# Search over the pressure for a target band gap in NaBr (rock salt)

The target is a band gap of 7.037 eV ± 0.040 eV for NaBr (rock salt). The pressure is varied and each setting is evaluated with G0W0@PBE in ABINIT 10.8.3. All structures had been relaxed with PBE prior to these calculations. Calculations are available only at the following settings: 0, 2, 4, 6 and 8 GPa.

The first setting, 0 GPa, yields 6.403 eV. An extreme setting was tried first. Its result was too low, which leaves only the settings on one side of it. Of these, 4 GPa is run next and gives 6.856 eV.

Taking the last two results as linear gives about 5.6 GPa for the target. The nearest available setting is 6 GPa, with 7.040 eV. With this result inside the tolerance, the search concludes after three runs.